Among 13 crystals that contain arsenic, we look for a volume per atom of 15.98 Å³. Anything within 0.40 Å³ will do. The volume per atom comes from r2SCAN calculations in VASP, done for one candidate after another.

We already know the mean atomic mass for every candidate. Here it is:

```
candidate    structure  mean atomic mass (u)
La2AsN           Fd-3m                  91.7
Al5GaSb2As4       Pmm2                  62.3
Nb4As3N             C2                  76.3
Ga5As2P3            C2                  59.1
In6BAs2P5         I4mm                  71.7
Nb2GeAs       P6_3/mmc                  83.3
BeSn2PbAs4         I-4                  94.2
Au2As3            C2/m                 123.7
GaB2As3           P3m1                  52.7
AlIn3As2P2          P1                  72.9
Ga7SbAs7P           Cm                  72.8
Al2InAsN2         P3m1                  45.3
Si2SbAs3O14         P3                  31.3
```

Among crystals that contain arsenic, a higher mean atomic mass mostly goes with a larger volume per atom. This guides our choice.

We start with In6BAs2P5. The result is 20.91 Å³. Above the target, so the next candidate should have a lower mean atomic mass. Al2InAsN2, at 45.3 u, gives 15.84 Å³. This crystal meets the target, 15.98 Å³, and we stop after two runs.